Find which of 9 point defects in crystals that contain carbon has a defect formation energy within 0.20 eV of 5.19 eV. Each candidate is calculated in turn, using r2SCAN in VASP.

The candidates and their outward shifts of the neighbours, as found in earlier calculations, are given in the table.

```
candidate   crystal structure                                                       defect  mean outward shift of neighbours (Å)
ZrHfCN                    R3m                                 Zr vacancy, cell of 27 atoms                                   0.1
Si5Ge2SnC4                 Cm                  Ge vacancy (next to 4 Si), cell of 23 atoms                                  -0.3
NbSi2C3                  P3m1                   Si vacancy (site 2 of 2), cell of 23 atoms                                   0.2
NbSi3C4                   R3m                   Si vacancy (site 1 of 3), cell of 31 atoms                                   0.2
HfTi2CN2                 Imm2                                 Hf vacancy, cell of 29 atoms                                   0.1
Ta2C                CdI2 type                                  C vacancy, cell of 26 atoms                                   0.0
MgZrInC                 P-6m2  Mg-on-In antisite (next to 6 In and 6 Zr), cell of 32 atoms                                   0.0
TiSi4C5                    Cm             C-on-Si antisite (site 4 of 4), cell of 30 atoms                                  -0.2
Zr2Hf2C3N                 R3m          C vacancy (next to 3 Hf and 3 Zr), cell of 31 atoms                                   0.1
```

We are guided by earlier results for point defects in crystals that contain carbon: where the outward shift of the neighbours is larger, the defect formation energy is mostly higher as well. Candidate 1 is the Ge vacancy in Si5Ge2SnC4, with a defect formation energy of 0.72 eV. Since the value falls short of the target, we choose a larger outward shift of the neighbours: the Zr vacancy in ZrHfCN (0.1 Å), which gives 5.07 eV. This is the crystal we were looking for, so the search ends here.